For SrO (rock salt), the question is which pressure brings the longitudinal speed of sound to 6.55 km/s, within 0.04 km/s. Runs with PBEsol in Quantum ESPRESSO 7.5 settle it. Only a discrete set of settings can be examined here, namely 0, 3, 6, 9 and 12 GPa.

A first calculation at 0 GPa yields 5.83 km/s. Because the opening run used a setting at the end of the range and fell short, every remaining candidate lies on a single side of it. We take 3 GPa next and obtain 6.04 km/s.

A straight line through the last two runs reaches the target at about 10.3 GPa. The nearest setting available is 9 GPa, which gives 6.38 km/s. The last two runs, joined by a straight line, point to roughly 12.0 GPa. At 12 GPa, the nearest available setting, the result is 6.53 km/s. That is within the tolerance, and the search stops here.